For Ti2TaNi2PdGe3 (Amm2), the biaxial strain in the (001) plane is varied until the volume per atom reaches 14.334 Å³ within 0.020 Å³. All runs use PBEsol in VASP. Runs are available only at the following settings: -1.5, -0.75, 0, +0.75 and +1.5 %.

Starting at 0 %, the run returns 14.203 Å³.

The current value is too low. Since stretching a crystal usually gives it more volume, the next run uses +0.75 %, which gives 14.322 Å³. With this result inside the tolerance, the workflow finishes after two runs.